## Log: maximum zone-centre phonon frequency without LO shift of PtRu (P4/mmm) as a function of biaxial strain in the (001) plane

I am searching for the biaxial strain in the (001) plane that brings the maximum zone-centre phonon frequency without LO shift of PtRu (P4/mmm) to 209.0 cm⁻¹, within 0.6 cm⁻¹. Each run is a PBEsol calculation in VASP. For this, I am restricted to runs at -1.6, -0.8, 0, +0.8 and +1.6 %.

The first run, at +1.6 %, gives 205.3 cm⁻¹. My starting point was already at the end of the range, and the result there was too low. That leaves only one direction to go, so the next run was 0 %, which gave 211.8 cm⁻¹. The linear estimate from the last two runs is about +0.69 %. I used +0.8 %, the closest setting, and got 208.8 cm⁻¹. Close enough to 209.0 cm⁻¹. Search done.